The mean nearest-neighbour distance across crystals of three elements and the search for a chosen value

This section seeks, among 12 crystals of three elements, a crystal whose mean nearest-neighbour distance equals 2.578 Å to within 0.020 Å, with each candidate calculated in turn using PET-OMat-S as implemented in UPET 0.3.1.

Each candidate's mean atomic mass is available beforehand and is given in the following table.

```
candidate              mean atomic mass (u)
Si3Ge2Sn (Cm)                            58
YInCo2 (Pmma)                            80
Zr5Hf2N7 (C2/m)                          65
VMoN2 (Imm2)                             44
LiCeBi (half-Heusler)                   119
GeSn2C (P6_3mc)                          81
Ga2Pd3Sb2 (C2/m)                        100
HfIrSi2 (Pmma)                          107
HfSiN2 (P4/mmm)                          59
Al2In3N5 (I-4m2)                         47
Al4Ni3Rh (P4/mmm)                        48
BeCu2S2 (I4/mmm)                         40
```

The choice of candidates is guided by earlier results for crystals of three elements, in which the mean nearest-neighbour distance is mostly larger where the mean atomic mass is higher. The first crystal calculated is HfSiN2, which gives 2.238 Å. Because the value is below the target, Ga2Pd3Sb2 is tried next, since its mean atomic mass of 100 u is higher. It returns 2.574 Å. With this result, the crystal in question is identified as the one that was sought, after two runs in total.